We search 12 crystals of three elements for one with a volume per atom of 13.493 Å³ to within 0.500 Å³, running PBEsol calculations in CP2K one candidate at a time. The candidates and their mean atomic mass, which is known in advance, are as follows.

```
candidate              mean atomic mass (u)
SiGe3O8 (Cmmm)                         31.2
Pt8Si7Ge (Pm)                         114.4
ScTlSe2 (R-3m)                        101.8
HfNiSn (half-Heusler)                 118.6
LiVS2 (C2/m)                           30.5
CdSiO3 (R-3c)                          37.7
CuAu3Sn4 (Pmma)                       141.2
In3Ni3Sn2 (Pm)                         94.7
WMoO6 (Cmm2)                           47.0
VW2Si6 (C2/m)                          65.2
KYO2 (R-3m)                            40.0
TaMoSi2 (R-3m)                         83.3
```

Among crystals of three elements, a higher mean atomic mass has mostly gone with a larger volume per atom in earlier results, which helps us decide what to try.

1. For CuAu3Sn4, the first candidate, we obtain 22.377 Å³.
2. We need to come down, so we try a lower mean atomic mass: VW2Si6 at 65.2 u, which gives 13.202 Å³.

With this result within the tolerance, we have found our crystal after two runs in total.